At which pressure does the lattice parameter a of Mo (bcc) reach 3.174 Å, within 0.001 Å? To answer this, calculations with LAK in VASP are run at several settings. A run is possible at each of 0, 1.5, 3 and 6 GPa, and these are the only settings we can use.

The search opens with a run at 0 GPa, and the result is 3.198 Å. The result up to this point is too high. It is known that pressure usually shortens the lattice parameters, so the setting has to be shifted accordingly, and with 3 GPa the calculation gives 3.186 Å. A linear estimate from the last two runs places the target at roughly 6.0 GPa, so the next run is at the nearest available setting, 6 GPa. It gives 3.174 Å. This meets the target of 3.174 Å within the tolerance, and so the search is finished.